Screening crystals of space group Imma by their effective electron mass

The task is to find, among 9 crystals of space group Imma, a crystal whose effective electron mass is 0.38 mₑ, allowing a deviation of 0.01 mₑ. We calculate the candidates one after another with PBE in VASP 6.6.1.

The table below lists the band gap of each candidate, as known from earlier calculations.

```
candidate  band gap (eV)
BaSrCl2F2           5.68
SrZrO3              3.56
LiBiI4              1.69
CsAlSO              3.00
MgSnO2              1.82
AgBiI4              0.99
ZrHfS4              0.55
SrTiO3              1.88
GeSnBi2O7           2.60
```

It helps to know a trend seen in earlier results for crystals of space group Imma: a larger band gap usually comes with a larger effective electron mass. We rely on this trend when picking candidates.

1. Our starting candidate is SrTiO3, whose effective electron mass is found to be 0.61 mₑ.
2. This is too high, so we next choose a crystal with a smaller band gap: AgBiI4, whose band gap is 0.99 eV. It gives 0.41 mₑ.
3. A linear estimate from the last two results suggests a band gap of roughly 0.86 eV. Among those left, ZrHfS4 is the nearest, at 0.55 eV. Its result is 0.31 mₑ.

In summary, the search closes without a result. The results so far and the guiding rule point to a band gap between 0.55 eV and 0.99 eV, but no untried candidate lies in that range. Across three runs, the closest value was 0.41 mₑ, obtained for AgBiI4.